The task is to find, among 15 crystals that contain gallium, one with a minimum direct gap of 1.597 eV to within 0.100 eV. I run LDA in SIESTA for one candidate after another.

The table gives the mean nearest-neighbour distance of each candidate, taken from earlier calculations.

```
candidate	structure	mean nearest-neighbour distance (Å)
Al3Ga2InN6	Pm	1.9025
Al2GaAs3	Imm2	2.4489
Al3Ga3P5N	Pmm2	2.2694
ScZnGaO4	R3m	1.9485
GaB2SbP2	P3m1	2.1086
Ga2SbP	P-4m2	2.4519
ScAl2GaN4	Cm	1.9090
AlGa2InSb4	Pmm2	2.6664
Ga3AsP2	I-4m2	2.3706
Al2GaInN4	P2/m	2.0740
ScAl2GaN4	R3m	2.0720
GaS	R3m	2.3282
Ga4AsP3	Amm2	2.3543
AlGa2InO6	R3	1.9254
Ga2In2AsP3	R3m	2.4387
```

For crystals that contain gallium, earlier results link a larger mean nearest-neighbour distance to a lower value of minimum direct gap in most cases. I pick candidates with this in mind.

1. I start with Al3Ga3P5N, which gives 1.109 eV.
2. Since this falls short, the next candidate should have a smaller mean nearest-neighbour distance. I choose GaB2SbP2, at 2.1086 Å, and get 0.595 eV.
3. The result for GaB2SbP2 moved away from the target, against the rule of thumb, so the mean nearest-neighbour distance is not all that counts. I continue the search. To bring the value up, a crystal with a smaller mean nearest-neighbour distance is needed. Al3Ga2InN6, with a mean nearest-neighbour distance of 1.9025 Å, gives 2.158 eV.
4. Drawing a straight line through the last two points, I expect the target near a mean nearest-neighbour distance of 1.9765 Å. I take ScZnGaO4, at 1.9485 Å the nearest one left, and get 2.620 eV.
5. The rule of thumb fails for ScZnGaO4: its result is further from the target. So the mean nearest-neighbour distance does not settle it, and I keep searching. As the result exceeds the target, the next candidate has a larger mean nearest-neighbour distance. This is Al2GaInN4, at 2.0740 Å, which gives 1.557 eV.

The result lies within the tolerance, so this crystal is the one sought.